This search targets an electron affinity of 3.124 eV (within 0.030 eV) for Ge (diamond) by varying the thickness of a hydrogen-capped film with (110) faces. All runs use PBEsol in VASP. The settings available to me were 4, 6, 8 and 10 Å, and I have no results in between.

At 8 Å, the first calculation yields 3.536 eV. The value so far exceeds the target. To find the right direction, I make a second run at 10 Å and find 3.693 eV. I reverse direction and go to 6 Å, because the last step went the wrong way. It gives 3.452 eV. The change was in the right direction yet too small. I move further, to 4 Å, and obtain 3.116 eV. This matches the target of 3.124 eV within the tolerance, so I stopped the search after four runs.

For completeness, I list every run in the sequence in which it was carried out.

\begin{tabular}{lr}
\hline
thickness (Å) & electron affinity (eV) \\
\hline
8 & 3.536 \\
10 & 3.693 \\
6 & 3.452 \\
4 & 3.116 \\
\hline
\end{tabular}